The aim was to identify the share of Cd replaced by Si at which TiCdNi (P-62m) has a formation energy of -0.3466 eV/atom, within 0.0300 eV/atom. To this end, PBEsol calculations were carried out with the unnamed code. No runs are possible at settings other than 0, 33.3, 66.7 and 100 %.

The first calculation, performed at 100 %, yielded -0.7608 eV/atom. The first run was performed at an end of the range of settings and fell short of the target. The remaining candidates therefore lay on one side only, and the calculation was repeated with 33.3 %, giving -0.3566 eV/atom. This result agrees with the target within the tolerance, so that no further runs were required.